We searched for the biaxial strain in the (001) plane at which the effective electron mass of ZrHf3Se2S6 (Pm) equals 0.60 mₑ to within 0.01 mₑ. All runs used PBE+D3(BJ) as implemented in GPAW. The calculations are limited to 0, +1.5, +3 and +4.5 %.

The initial run at 0 % resulted in 0.47 mₑ. The search began at an extreme setting. That run gave a value below the target. All remaining candidates therefore lie on one side. The next run, at +1.5 %, gives 0.54 mₑ. A straight line through the last two runs reaches the target at about +2.8 %. The nearest available setting is +3 %, which gave 0.60 mₑ. The target of 0.60 mₑ was met at +3 %, with 0.60 mₑ, after three runs.